# Search among crystals of space group P1 for a target formation energy

The question is which of 12 crystals of space group P1 has a formation energy of -1.0159 eV/atom, within 0.0800 eV/atom. The formation energy is calculated with SevenNet-0 in SevenNet, one candidate at a time. Input data: the mean nearest-neighbour distance of each candidate, from earlier calculations.

| candidate | mean nearest-neighbour distance (Å) |
|---|---|
| Si2GeSn3O12 | 1.75 |
| Al10GaInP6N6 | 2.07 |
| Zn4Sn4Sb2AsP5 | 2.47 |
| TiSi2GeN4O2 | 1.73 |
| Si2GeSn3S12 | 2.24 |
| Li4Mg2Sn2SeS7 | 2.44 |
| Si2GeSn3Se12 | 2.40 |
| ScAlGa6O12 | 1.88 |
| Sr3CaIn2Pd4 | 2.92 |
| La3Y3TaNbO14 | 2.13 |
| SiGeSnO6 | 1.71 |
| Cd4TeSeS2 | 2.62 |

The choice of candidates relies on earlier results for crystals of space group P1. There, the formation energy mostly rises with the mean nearest-neighbour distance. Those with a larger mean nearest-neighbour distance mostly have a higher formation energy.

La3Y3TaNbO14 is calculated first. It gives -3.3834 eV/atom. Too low. The next pick is Sr3CaIn2Pd4, whose mean nearest-neighbour distance is larger, at 2.92 Å. It gives -0.6777 eV/atom. Since the value is too high, Cd4TeSeS2 follows. Its mean nearest-neighbour distance of 2.62 Å is smaller. The calculation gives -0.5804 eV/atom. The result for Cd4TeSeS2 moved away from the target. This goes against the rule of thumb. The mean nearest-neighbour distance is not all that counts. Since the value is too high, Li4Mg2Sn2SeS7 follows. Its mean nearest-neighbour distance of 2.44 Å is smaller. The calculation gives -1.0381 eV/atom. This crystal is the one sought. The search ends after four runs.